### Finding a crystal with a given density among crystals of space group R3m

For 10 crystals of space group R3m, the aim was to find one with a density of 5.1 g/cm³, within 0.1 g/cm³. The density was obtained one candidate at a time, with PBE+D3 in SIESTA. The candidates are listed below together with their mean atomic mass, known from before.

```
candidate     mean atomic mass (u)
Ga2In3Sb3As2                  99.9
GaInSe2                       85.6
MgHgS2                        72.3
ZnCdTeSe                      96.1
In2TeSe                      109.1
MgZnIN                        57.6
ZnS                           48.7
ZnIn2S4                       60.5
MgHgTeSe                     107.9
LiNO3                         13.8
```

Among crystals of space group R3m, earlier results indicate that the density is mostly higher where the mean atomic mass is higher. This served as a guide in the search.

A value of 5.5 g/cm³ was obtained for ZnCdTeSe, the first candidate. To bring the result down, MgHgS2 was taken next, as its mean atomic mass of 72.3 u is lower. It gave 4.9 g/cm³. A straight line through the last two results puts the target at a mean atomic mass of about 80.2 u. Of the candidates left, GaInSe2 comes nearest (85.6 u), and it gave 5.1 g/cm³. The target of 5.1 g/cm³ is met within the tolerance, so this crystal is the one that was sought.